The question was which of 11 crystals of space group P-6m2 reaches a minimum direct gap of 3.00 eV within 0.10 eV, and we answered it by calculating one candidate at a time with PBE in the unnamed code.

Earlier calculations provide the volume per atom for the candidates, as summarised in the table.

| candidate | volume per atom (Å³) |
|---|---|
| ScAlBi2O6 | 14.087 |
| Mn2PCl | 17.332 |
| KSrCO3F | 16.670 |
| Mn2SbCl | 22.425 |
| Lu2ScAlO6 | 12.522 |
| Mg2BrCl3 | 27.559 |
| Li6BiSb | 20.454 |
| Ca3BiP | 36.787 |
| Mn2BiCl | 23.817 |
| Mn2AsCl | 19.349 |
| Y2ScAlO6 | 12.891 |

Among crystals of space group P-6m2, a larger volume per atom has mostly gone with a smaller minimum direct gap in earlier results, and this guides which candidate to try.

1. Starting with Mn2AsCl, we obtain 0.84 eV.
2. The value is below the target, and the next candidate therefore has a smaller volume per atom. For Lu2ScAlO6, with 12.522 Å³, the result is 2.93 eV.

The result falls within the tolerance, so this is the crystal the search was looking for.